# Finding the biaxial strain in the (100) plane at which Al2Ga2InSb5 (Imm2) reaches a given volume per atom

We want to find the biaxial strain in the (100) plane that brings the volume per atom of Al2Ga2InSb5 (Imm2) to 29.42 Å³, with a tolerance of 0.08 Å³, using PBEsol calculations in VASP. We are restricted to the settings -2, -1, 0, +1 and +2 %, and no other runs can be performed.

We begin at -1 % and obtain 29.63 Å³. At this stage the value is too high. It is known that stretching a crystal usually gives it more volume, and so the setting -2 % should bring the value closer to the target. The run gives 29.25 Å³. The search therefore ends without a setting that satisfies the tolerance. Between the neighbouring settings -2 % and -1 % the result passes through the target of 29.42 Å³, but neither run lands close enough to it. The best we can offer is -2 %, with 29.25 Å³. Interpolating linearly between the two results, we would expect to reach the target at about -1.6 %.